This section describes a search: at which biaxial strain in the (001) plane does the density of Cr2AgTe4 (spinel) come to 6.736 g/cm³, within 0.005 g/cm³? The calculations were done with PBEsol, using VASP. We can run the calculation at -1, -0.5, 0, +0.5 and +1 %, and at no other setting.

We start at 0 % and obtain 6.690 g/cm³.

The result so far is too low, and stretching a crystal usually lowers its density. On that basis the search continues with -1 %, which returns 6.737 g/cm³.

With this result inside the tolerance, the search is complete. It took two runs in total.

Interpolation between the runs puts exactly 6.736 g/cm³ at roughly -0.979 %.